Which of the crystals that contain zinc has the wanted band gap

Which of 13 crystals that contain zinc has a band gap of 1.5 eV, within 0.1 eV? We calculate the band gap for one candidate at a time with HSE06 in VASP.

The formation energy of every candidate is known from earlier calculations. The table lists them.

| candidate | formation energy (eV/atom) |
|---|---|
| MgZnPbSe3 (P3m1) | -0.844 |
| Zn3Sn (Cu3Au type) | 0.142 |
| ZnBeS2 (Pmc2_1) | -1.030 |
| MgZn2Al3Sb3Te3 (Cm) | -0.497 |
| MgZnCd2Te4 (Pm) | -0.694 |
| ZnP2 (Pna2_1) | -0.313 |
| Zn3HgS4 (P3m1) | -0.734 |
| ZnS (wurtzite) | -0.941 |
| MgZnSe2 (I-42d) | -1.134 |
| ZnSnSb2 (I-42d) | -0.122 |
| Zn2SeO (P-4m2) | -1.072 |
| ZnAg2SiTe4 (I-4) | -0.295 |
| MgZn2CdS4 (I-42m) | -1.030 |

In crystals that contain zinc, a higher formation energy tends to come with a smaller band gap. Earlier results show this, and it steers the next pick.

The first calculation, for MgZnPbSe3, gives a band gap of 1.8 eV.

The result exceeds the target, so a higher formation energy is needed. Zn3HgS4 has -0.734 eV/atom and gives 1.9 eV.

The rule of thumb failed for Zn3HgS4. Its result is further from the target, so formation energy is not the whole story. The search continues. Since the value is too high, the next candidate has a higher formation energy. That is MgZnCd2Te4, with -0.694 eV/atom. Its result is 1.9 eV.

This lies above the target. We move to a higher formation energy and pick MgZn2Al3Sb3Te3 (-0.497 eV/atom). It gives 2.2 eV.

The result for MgZn2Al3Sb3Te3 went the wrong way. The formation energy does not fully control the result. The search continues. Since the value is too high, the next candidate has a higher formation energy. That is ZnAg2SiTe4, with -0.295 eV/atom. Its result is 1.6 eV.

That matches the target of 1.5 eV. The search ends here.